### Finding the biaxial strain in the (001) plane that gives Pb4TeSeS2 (P2/m) a wanted volume per atom

Calculations with PBE in VASP are used to determine the biaxial strain in the (001) plane at which the volume per atom of Pb4TeSeS2 (P2/m) comes to 29.376 Å³, within a tolerance of 0.020 Å³. In answering it, we can draw only on calculations at -1.5, -1, -0.5 and 0 %, the settings at which runs are possible.

A first calculation at 0 % returns 29.821 Å³.

The result up to this point is too high. It is known that stretching a crystal usually gives it more volume, so the setting has to be shifted accordingly, and with −0.5 % the calculation gives 29.669 Å³.

A linear estimate from the last two runs places the target at roughly −1.46 %, so the next run is at the nearest available setting, −1.5 %. It gives 29.369 Å³.

That is within the tolerance around the target of 29.376 Å³, which brings the search to an end.